Target: a strain normal to the plane of 1.3 % for ZrTiGe2O8 (P2), within 0.2 %. Calculations with rigid-ion Morse in LAMMPS search over biaxial strain in the (001) plane. Available settings for runs: -1.5, -0.75, +0.75 and +1.5 %, and none in between.

The first run, at +0.75 %, gives -1.1 %.
So far the result is too low, and a crystal that is stretched in a plane usually gets thinner across it. The search therefore moves to -1.5 %: 2.5 %.
A straight line through the last two runs reaches the target at about -0.75 %. The nearest available setting, -0.75 %, gives 1.2 %.
The result lies within tolerance, and the search is complete after three runs.